**Search among crystals of space group R3m that contain tellurium for a target density of states near the Fermi level**

The question is which of 12 crystals of space group R3m that contain tellurium has a density of states near the Fermi level of 0.311 states/eV per atom, within 0.020 states/eV per atom. The density of states near the Fermi level is calculated for one candidate at a time with rev-vdW-DF2 in Quantum ESPRESSO 7.5. The volume per atom of each candidate, known from earlier calculations, is listed in the table below.

| candidate | volume per atom (Å³) |
|---|---|
| CdSiTe2Se | 26.205 |
| Sc2GeTe4 | 28.890 |
| PdPtTeS | 20.069 |
| Sc2Ge2Te5 | 28.821 |
| TiBeTeC | 15.508 |
| GaInGe2Te5 | 28.407 |
| GePbTeC | 21.665 |
| ZrBeTeC | 16.723 |
| GaGe2BiTe5 | 29.436 |
| BeSnTeC | 18.122 |
| BeGeTeC | 16.738 |
| SnPbTeSe2 | 29.134 |

Earlier results for crystals of space group R3m that contain tellurium show that those with a larger volume per atom mostly have a lower density of states near the Fermi level. This was used to guide the choice of candidates.

For ZrBeTeC, the first candidate, a density of states near the Fermi level of 0.708 states/eV per atom is calculated. Too high a value is found, so the search moves to a larger volume per atom. For SnPbTeSe2, with 29.134 Å³, 0.345 states/eV per atom is obtained. Since the value is too high, a larger volume per atom is looked for. GaGe2BiTe5 (29.436 Å³) is chosen and gives 0.315 states/eV per atom. The search is complete at this point. The crystal sought is this one, found after three runs.